Our candidates are 11 films with (10-10) faces. The goal is an ionisation energy of 4.2 eV, within 0.1 eV. Each calculation uses PBEsol in the unnamed code and covers one crystal. We already know the band gap of each candidate from earlier calculations:

| candidate | crystal structure | film | band gap (eV) |
|---|---|---|---|
| Al3In3SbAs3P2(10-10) | P31m | 6.2 Å | 0.83 |
| Cs3RbI2Br2(10-10) | R-3m | 6.0 Å | 3.11 |
| CdTe(10-10) | P3_121 | 9.1 Å | 0.60 |
| Mg3Zn2CdO6(10-10) | P31m | 14.9 Å | 1.57 |
| SiC(10-10) | P6_3mc | 10.7 Å, H-capped | 2.46 |
| SrCa2F6(10-10) | P-3m1 | 6.8 Å | 6.08 |
| Cs5RbCl6(10-10) | P-3m1 | 12.6 Å | 3.29 |
| Ge3Sn(10-10) | P-3m1 | 10.8 Å, H-capped | 0.24 |
| MgCdO2(10-10) | R-3m | 3.6 Å | 0.52 |
| Sc2InN3(10-10) | P-3m1 | 8.4 Å | 0.27 |
| K2HfSb2S6(10-10) | P-3 | 5.9 Å | 0.93 |

Earlier results for films with (10-10) faces show that those with a larger band gap mostly have a higher ionisation energy. We use this to guide the choice.

Our first calculation is for K2HfSb2S6(10-10). It gives 4.5 eV.

We are above the target. So we look for a smaller band gap. MgCdO2(10-10), at 0.52 eV, gives 5.0 eV.

For MgCdO2(10-10), the value went the wrong way. The rule of thumb did not hold here. The band gap is only part of the story, so we continue. We are above the target. So we look for a smaller band gap. Ge3Sn(10-10), at 0.24 eV, gives 4.2 eV.

So the search ends here, after three runs. This is the crystal we wanted.